Finding the strain along [001] under uniaxial stress that gives SiGe2Sn3N8 (C2/m) the density I want

Which strain along [001] under uniaxial stress brings the density of SiGe2Sn3N8 (C2/m) to 6.71 g/cm³, within 0.01 g/cm³, can be answered with PBEsol calculations in VASP 6.6.1, and that is what was done here. The choice is restricted to -1, 0, +1 and +2 %, since those are the only settings at which runs can be made.

Starting at +2 %, the calculation yields 6.68 g/cm³.

Because stretching a crystal usually lowers its density, a result that is too low points toward +1 %. Running that setting gives 6.72 g/cm³.

The result is within the tolerance, which ends the search after two runs.